**Matching a wanted band gap within crystals that contain scandium**

Among 9 crystals that contain scandium, we are looking for a band gap of 2.5 eV, within 0.2 eV, calculating one candidate after another with LDA in Quantum ESPRESSO 7.5. Below is the mean atomic mass for every candidate, known before the search starts.

```
candidate  structure  mean atomic mass (u)
SrMgScCd        P4mm                 67.32
YScAl2N4       I-4m2                 30.48
NaScO2          R-3m                 24.99
ScAlSb2       P4/mmm                 78.86
Sc2InN3        P-3m1                 41.13
ScAlRh2       P4/mmm                 69.44
LiScO2      P4_12_12                 20.97
La2ScNb         Pmm2                103.92
Sc3InN4       P4/mmm                 38.21
```

We lean on earlier results for crystals that contain scandium, in which a higher mean atomic mass mostly goes together with a smaller band gap.

Starting with NaScO2, we get a band gap of 4.0 eV.

The value is too high, so we went for Sc2InN3, which has a higher mean atomic mass of 41.13 u. It gives 0.4 eV.

From the last two points, a straight line suggests a mean atomic mass of about 31.71 u. We picked YScAl2N4, the closest remaining candidate at 30.48 u, and got 0.9 eV.

The search ends here without a match. Going by the results so far and the rule that guided the search, the crystal we want should have a mean atomic mass between 24.99 u and 30.48 u, but none of the untried candidates falls in that range. The closest result came from NaScO2, at 4.0 eV.